Screening crystals of space group P3m1 for a specified effective hole mass

Out of 15 crystals of space group P3m1, I looked for one with an effective hole mass of 0.42 mₑ, within 0.03 mₑ. Each candidate was calculated in turn using mBJ in VASP 6.6.1. Before these calculations, the structures were relaxed using a different method, PBEsol. Values of the minimum direct gap from earlier calculations are available for all the candidates and are listed in the table.

<table>
<tr><th>candidate</th><th>minimum direct gap (eV)</th></tr>
<tr><td>HfHgCO</td><td>2.98</td></tr>
<tr><td>Zn3CdS4</td><td>2.93</td></tr>
<tr><td>Cd4Te2SeS</td><td>1.39</td></tr>
<tr><td>AlGaInSb3</td><td>0.51</td></tr>
<tr><td>MgPbS2</td><td>2.45</td></tr>
<tr><td>MgZn2S3</td><td>3.90</td></tr>
<tr><td>MgZnSe2</td><td>3.10</td></tr>
<tr><td>MgBeSe2</td><td>3.82</td></tr>
<tr><td>AlGaInAs3</td><td>1.05</td></tr>
<tr><td>GaAl3As4</td><td>1.89</td></tr>
<tr><td>Ga3InN4</td><td>1.80</td></tr>
<tr><td>TiSi2C3</td><td>1.67</td></tr>
<tr><td>MgHgSe2</td><td>1.19</td></tr>
<tr><td>MgCdSe2</td><td>2.65</td></tr>
<tr><td>Cd4TeSeS2</td><td>1.18</td></tr>
</table>

The choice of candidates was guided by earlier results for crystals of space group P3m1, in which a larger minimum direct gap is mostly accompanied by a larger effective hole mass. The calculation for MgHgSe2, the first candidate, gives 0.33 mₑ. Since the result is too low, I moved to Cd4Te2SeS, whose minimum direct gap is larger at 1.39 eV, and this gives 0.41 mₑ. Since this is within the tolerance, the search ended here with the crystal that was being looked for, having needed two runs.